The density of ZnSnO2 (P4mm) is to be brought to 5.69 g/cm³, within 0.04 g/cm³, by choice of the pressure. Runs at several settings are calculated with LDA in SIESTA. The runs are restricted to 0, 1.5, 3 and 4.5 GPa.

A first run at 3 GPa gives 6.24 g/cm³. It is known that pressure raises the density. With the current value too high, the search was therefore moved to 1.5 GPa, which gave 5.99 g/cm³.

The linear estimate from the last two runs is about -0.3 GPa. At 0 GPa, the closest setting available, 5.68 g/cm³ is obtained. The target of 5.69 g/cm³ is reached within the tolerance. No further settings were tried.